## Finding a crystal with a wanted mean nearest-neighbour distance among crystals of three elements

The question here is which of 11 crystals of three elements has a mean nearest-neighbour distance of 2.66 Å, within 0.02 Å. The mean nearest-neighbour distance is calculated one candidate at a time with MACE-MPA-0 in MACE.

The mean atomic mass of each candidate is already known and is listed in the table below.

| candidate | mean atomic mass (u) |
|---|---|
| ZrIrAs (half-Heusler) | 119 |
| Al3P2N (P3m1) | 26 |
| AlInS3 (R3c) | 48 |
| Cd7Se5S2 (R3m) | 89 |
| CaCdPb (P-62m) | 120 |
| MgZn2P2 (P-3m1) | 43 |
| CeY2H9 (P-3m1) | 27 |
| FePdB2 (Pmn2_1) | 46 |
| NbReW (Cmmm) | 154 |
| Ni2AuPb (Heusler) | 130 |
| Zr3HfS8 (C222) | 59 |

Earlier results for crystals of three elements show that those with a higher mean atomic mass mostly also have a larger mean nearest-neighbour distance. This was used to guide the choice of candidates.

The first candidate is Al3P2N, and its mean nearest-neighbour distance comes out as 2.15 Å. Since the result is below the target, a crystal with a higher mean atomic mass is chosen next. This is Cd7Se5S2, whose mean atomic mass is 89 u, and it gives 2.65 Å. This matches the target of 2.66 Å within the tolerance, so the search among the crystals ends here.